# Adjusting the film height of ReWS4 (single layer) by biaxial strain in its plane

The biaxial strain in its plane is varied until the film height of ReWS4 (single layer) equals 3.23 Å to within 0.01 Å. Each run is a calculation with PBE in VASP. Runs can be carried out at 0, +0.5, +1 and +2 % only.

The first run, at 0 %, gives 3.27 Å.
At the extreme setting used first, the computed value is too high. The remaining settings lie on a single side, and +0.5 % is taken next. It gives 3.25 Å.
A linear estimate based on the last two results places the target near +1.00 %. The run is made at the closest available setting, +1 %, and yields 3.22 Å.
This result is within the tolerance, and the search ends after three runs.

The runs described above are listed below in the order in which they were performed.

| strain (%) | height (Å) |
|---|---|
| 0 | 3.27 |
| 0.5 | 3.25 |
| 1 | 3.22 |